### AlIn2As3 (Pm): setting the density by share of In replaced by Ga

The aim is to find the share of In replaced by Ga at which the density of AlIn2As3 (Pm) reaches 4.643 g/cm³, to within 0.010 g/cm³. Calculations with PET-OMat-S in UPET are used for this. Runs can be performed only at 0, 25, 50, 75 and 100 %.

Starting at 100 % gives 4.564 g/cm³. Because the opening run sat at an extreme of the range and fell short, the search can move in one direction only. 50 % is next and yields 4.731 g/cm³. From the last two runs, a linear estimate places the target at roughly 76 %. The run at 75 %, the nearest setting, yields 4.648 g/cm³. This is within the tolerance, so the search ends.